The goal is to find which of 9 crystals that contain silicon has a density of states near the Fermi level of 0.38 states/eV per atom, within 0.01 states/eV per atom. The density of states near the Fermi level is calculated with vdW-DF3-opt1 in Quantum ESPRESSO, one candidate at a time. For each candidate, the volume per atom is already known from earlier work. The table shows these values.

| candidate | structure | volume per atom (Å³) |
|---|---|---|
| TiSi2 | Fddd | 14.022 |
| TaNbSi | Fmmm | 16.023 |
| Pt2Si | antifluorite | 15.491 |
| NiPd2IrSi4 | Pm | 14.012 |
| NiPd2RuSi4 | Pm | 13.734 |
| HfTaSi | Fmmm | 16.896 |
| WSi2 | Fddd | 13.515 |
| Ni2SiGe | P2_1 | 12.090 |
| CoNiPd2Si4 | Pm | 13.298 |

Among crystals that contain silicon, a larger volume per atom mostly goes with a higher density of states near the Fermi level. This is known from earlier results. It helps us choose the next candidate. The search begins with NiPd2IrSi4. Its density of states near the Fermi level is 0.24 states/eV per atom. This result is too low. So the next candidate should have a larger volume per atom. I chose Pt2Si, with a volume per atom of 15.491 Å³. It gives 0.59 states/eV per atom. This is too high. The next choice is TiSi2, which has a smaller volume per atom of 14.022 Å³. Its result is 0.37 states/eV per atom. This crystal meets the target. No further candidates need to be checked.